Which biaxial strain in the (0001) plane brings the strain normal to the plane of AlInO3 (R3c) to 1.161 % within 0.100 %? Runs with PBEsol in VASP answer this. The available settings are -1.6, -0.8, +0.8 and +1.6 %. No other settings can be run.

A first calculation at +0.8 % returns −0.580 %.
The value so far is too low. Since a crystal that is stretched in a plane usually gets thinner across it, the next setting is −0.8 %. It gives 0.598 %.
The linear estimate is about −1.56 %. We use −1.6 %, the nearest setting, and obtain 1.217 %.
The result meets the tolerance. We stop here.

All runs described above are listed here in order.

| strain (%) | normal strain (%) |
|---|---|
| 0.8 | −0.580 |
| −0.8 | 0.598 |
| −1.6 | 1.217 |